In this example we ask at which thickness of a film with (11-20) faces the surface energy of Si2GeC (R3m) reaches 0.90 J/m², within 0.02 J/m². We answer the question with calculations using PET-MAD-S 1.6 in UPET 0.3.1. The calculations can be carried out only at the following settings: 5, 6.7, 8.4 and 10 Å.

A first calculation is made at 8.4 Å. The result is 0.64 J/m².
Because the value is too low and one run gives no sense of direction, we make a second run, at 5 Å. This gives 0.90 J/m².
With this result the target is met within the tolerance. In total the search required two runs.